## Search among crystals that contain iron for a crystal with a given net spin moment per atom

Candidates from 15 crystals that contain iron are calculated one by one with r2SCAN in VASP until one has a net spin moment per atom of 1.95 μB within 0.07 μB. Before the calculations, each structure was relaxed with PBEsol. Earlier calculations give the following values of density of states near the Fermi level for the candidates.

| candidate | structure | DOS within 0.2 eV of the Fermi level (states/eV per atom) |
|---|---|---|
| MnGaFeCo | F-43m | 1.016 |
| Fe2Ni2PdPt3 | Pmm2 | 0.610 |
| FeNi3 | P2/m | 0.839 |
| FeSe3C | R-3c | 0.283 |
| VAlFeCo | F-43m | 0.531 |
| CaFeO2 | P4/mmm | 0.324 |
| FeCo2 | CdI2 type | 0.669 |
| MnFeMo4B4 | P4/m | 0.381 |
| FeCoPt | Imm2 | 0.842 |
| Al2Fe5 | R-3m | 0.625 |
| Ti4Fe2CN | P-3m1 | 0.528 |
| LaTi2FeO6 | I-42m | 0.398 |
| MnFe2NiPt2 | P4/mmm | 0.649 |
| Fe2CoPd | Cmmm | 0.540 |
| FeRh | CsCl type | 0.768 |

Previous results for crystals that contain iron link a higher density of states near the Fermi level mostly to a larger net spin moment per atom, and the choice is based on this.

For the first candidate, Al2Fe5, the net spin moment per atom is 1.65 μB.

Since the result is too low, we turn to a higher density of states near the Fermi level and take FeCo2 (0.669 states/eV per atom). It gives 2.07 μB.

A straight line through the last two results puts the target at a density of states near the Fermi level of about 0.656 states/eV per atom. Of those left, MnFe2NiPt2 (0.649 states/eV per atom) comes nearest and gives 1.90 μB.

The search therefore ends here, with this crystal as the one sought.